We want the pressure of Cd (diamond) to equal 2.6 GPa, within 0.3 GPa. The setting we vary is the volume per atom. Each run is a PBEsol calculation in the unnamed code. Keep in mind that only a few settings are available. They are 29.403, 30.74, 32.076, 33.413, 34.749, 36.086 and 37.422 Å³.

The first run is at 34.749 Å³. It gives −0.7 GPa. The current value is too low. Here the physics helps, since a smaller volume means a higher pressure. The next setting is therefore 33.413 Å³. It gives 0.1 GPa.

Draw a straight line through the last two runs. It reaches the target at about 29.2 Å³. The nearest available setting is 29.403 Å³, which gives 4.3 GPa. A straight line through the two latest points crosses the target at roughly 31.0 Å³. So we go to 30.74 Å³, the nearest setting. This gives 2.5 GPa. This result is within the tolerance. No more runs are needed.